Search over pressure for a prescribed lattice parameter c of SnO2 (rutile)

Using UPET 0.3.1 with PET-MAD-S 1.6, we determined which pressure brings the lattice parameter c of SnO2 (rutile) to 3.195 Å, allowing a deviation of 0.002 Å. Runs are available at 0, 4, 8 and 12 GPa and at no other settings.

Starting at 0 GPa, we obtain 3.206 Å. Given that pressure usually shortens the lattice parameters, and that the value found so far is too high, the search continues at 4 GPa. The result there is 3.194 Å. This lies within the tolerance, and the search ends here. Interpolated between the calculated settings, the exact value 3.195 Å lies at approximately 3.67 GPa.